Target change in volume per atom: a search among barium-doped crystals that contain oxygen

Candidates: 9 barium-doped crystals that contain oxygen. Wanted: a change in volume per atom of 16.47 %, tolerance 0.20 %. The change in volume per atom is computed candidate by candidate with PBEsol in the unnamed code.

Table of distances to the site's neighbours, one per candidate, from earlier calculations:

```
candidate  crystal structure                      defect  mean distance to neighbours (Å)
KPd2O3                  R-3m  Ba-doped, cell of 48 atoms                            2.660
LaN3O6                   R3m  Ba-doped, cell of 50 atoms                            2.790
SrCuO2                  Cmcm  Ba-doped, cell of 32 atoms                            2.692
SrNb3O6                  R3m  Ba-doped, cell of 70 atoms                            2.675
ZrO2                P4_2/nmc  Ba-doped, cell of 48 atoms                            2.555
La2O3                   Ia-3  Ba-doped, cell of 40 atoms                            2.633
LaYO3                    R32  Ba-doped, cell of 30 atoms                            2.665
YTaO4                   C2/c  Ba-doped, cell of 24 atoms                            2.575
NaLiAl2O4               C2/m  Ba-doped, cell of 32 atoms                            2.563
```

The search relies on earlier results for barium-doped crystals that contain oxygen. In these, the change in volume per atom is mostly smaller where the distance to the site's neighbours is larger.

The search starts with Ba-doped KPd2O3, which gives 0.43 %. Too low. So the next pick has a smaller distance to the site's neighbours. Ba-doped NaLiAl2O4, with 2.563 Å, gives 16.55 %. This crystal fits. The search is complete after two runs.